**Which of the crystals with the half-Heusler structure has the elastic constant C44 we need**

The question was which of 11 crystals with the half-Heusler structure has an elastic constant C44 of 36 GPa, to within 3 GPa. I calculated the elastic constant C44 for one candidate at a time with PBEsol in VASP. From earlier calculations, the mean nearest-neighbour distance of each candidate is as follows:

```
candidate  mean nearest-neighbour distance (Å)
LiAlC                                     2.12
CoRuSi                                    2.35
MgAgP                                     2.62
MgPdBi                                    2.78
MgPdSb                                    2.71
YRuBi                                     2.85
YbNiSb                                    2.71
NbFeP                                     2.38
KAlSi                                     2.89
NbRuAs                                    2.56
TiNiSb                                    2.54
```

Past results for crystals with the half-Heusler structure show the mean nearest-neighbour distance and elastic constant C44 moving in opposite directions for the most part, with a larger mean nearest-neighbour distance generally meaning a lower elastic constant C44. That shaped the order of the search.

The search began with CoRuSi, giving 42 GPa.

That is too high, so the next candidate had a larger mean nearest-neighbour distance: NbFeP, at 2.38 Å. It gave 112 GPa.

The value for NbFeP moved away from the target rather than towards it, a sign that the mean nearest-neighbour distance alone doesn't decide things. Being above the target, this pointed towards a larger mean nearest-neighbour distance, so I took YRuBi next, with a mean nearest-neighbour distance of 2.85 Å, and got 30 GPa.

A linear estimate based on the last two runs points to a mean nearest-neighbour distance of about 2.82 Å, so I took MgPdBi, whose mean nearest-neighbour distance of 2.78 Å is the nearest remaining. It gave 29 GPa.

MgPdBi went the wrong way, contrary to the rule of thumb, which shows that the mean nearest-neighbour distance is not the whole story. With the result too low, I turned to MgPdSb, which has a smaller mean nearest-neighbour distance (2.71 Å), and obtained 36 GPa.

So this is the crystal in question, and the search ended after five runs.